Finding a target maximum zone-centre phonon frequency without LO shift among crystals of space group R-3

Which of 10 crystals of space group R-3 has a maximum zone-centre phonon frequency without LO shift of 646 cm⁻¹, within 3 cm⁻¹? The maximum zone-centre phonon frequency without LO shift is calculated for one candidate at a time with PBEsol in the unnamed code. Candidates and their volume per atom, from prior calculations:

```
candidate  volume per atom (Å³)
Ca2ScBiO6                 13.13
MgZrF6                    15.92
La2MgTiO6                 11.96
CdTiO3                    11.69
ZnSiO3                     9.00
Ba2ScBiO6                 14.52
Sr2ScBiO6                 13.70
La2TiPbO6                 14.73
RbSbF6                    16.86
CdGeO3                    11.34
```

Among crystals of space group R-3, a larger volume per atom mostly goes with a lower maximum zone-centre phonon frequency without LO shift, according to earlier results. The search uses this.

The first candidate is Ba2ScBiO6, with a calculated maximum zone-centre phonon frequency without LO shift of 698 cm⁻¹.

Since the value is above the target, a candidate with a larger volume per atom follows: MgZrF6, at 15.92 Å³. Result: 646 cm⁻¹.

The target value 646 cm⁻¹ is met by this crystal, and the search stops.